This search seeks the biaxial strain in the (0001) plane at which the volume per atom of SiGe3O8 (R-3) equals 8.412 Å³ within 0.020 Å³, computed with PBEsol in GPAW 26.7.0. The accessible settings are restricted to -1.2, 0, +1.2 and +2.4 %.

A first calculation at -1.2 % yields 8.259 Å³.

The value is too low. Since stretching a crystal usually gives it more volume, the next setting is +1.2 %, which gives 8.547 Å³.

The last two results, joined by a straight line, meet the target near +0.1 %. At 0 %, the closest available setting, the value is 8.402 Å³.

This is within tolerance, and the search ends.